Search among crystals of four elements for a target formation energy

The formation energy was to come to −2.90 eV/atom, within 0.10 eV/atom, for one of 11 crystals of four elements. The candidates were calculated singly with r2SCAN in VASP.

Earlier calculations had already given the mean nearest-neighbour distance of every candidate. These values are listed below.

<table>
<tr><th>candidate</th><th>structure</th><th>mean nearest-neighbour distance (Å)</th></tr>
<tr><td>ZrHfTi2O8</td><td>C2/m</td><td>1.9897</td></tr>
<tr><td>Sc2ZrPbO6</td><td>R32</td><td>2.0580</td></tr>
<tr><td>Sc3AlGa3N7</td><td>Cm</td><td>2.0918</td></tr>
<tr><td>ZnCdBi4O12</td><td>Pm</td><td>2.1019</td></tr>
<tr><td>LiTi2AlO6</td><td>Pmm2</td><td>1.7947</td></tr>
<tr><td>LaCuSO</td><td>P4/nmm</td><td>2.3813</td></tr>
<tr><td>In8Cu2AgAu</td><td>P422</td><td>2.8441</td></tr>
<tr><td>Si5Ge2Sn2C</td><td>Cm</td><td>2.2425</td></tr>
<tr><td>Zn2SiSnO6</td><td>R3</td><td>1.8625</td></tr>
<tr><td>LaAl2Bi5O12</td><td>Cm</td><td>2.0135</td></tr>
<tr><td>Zr4HfC2N3</td><td>I4/mmm</td><td>2.3032</td></tr>
</table>

Earlier results for crystals of four elements showed that those with a larger mean nearest-neighbour distance mostly had a higher formation energy. This guided the choice of candidates. ZnCdBi4O12 came first and gave a formation energy of −0.94 eV/atom. Being too high, the result pointed to a smaller mean nearest-neighbour distance. LiTi2AlO6 (1.7947 Å) was calculated next and gave −2.95 eV/atom. Its result matched −2.90 eV/atom within the tolerance, which made it the crystal looked for.